### The formation energy of HfTiCl8 (P2) as a function of share of Cl replaced by Br

For HfTiCl8 (P2), which share of Cl replaced by Br brings the formation energy to -1.5331 eV/atom, give or take 0.0100 eV/atom? We find out by running PBE+D3(BJ) in GPAW 26.7.0. Only the settings 0, 12.5, 62.5, 75 and 100 % can actually be computed here.

At 62.5 %, the first result is -1.6350 eV/atom.

This lies below the target. To see which way the value moves, we run at 12.5 % as well and get -1.7778 eV/atom.

Drawing a straight line through the last two results, we expect the target at about 98 %. At 100 %, the nearest setting we can use, the result is -1.5285 eV/atom.

That meets the target, so we stop after three runs.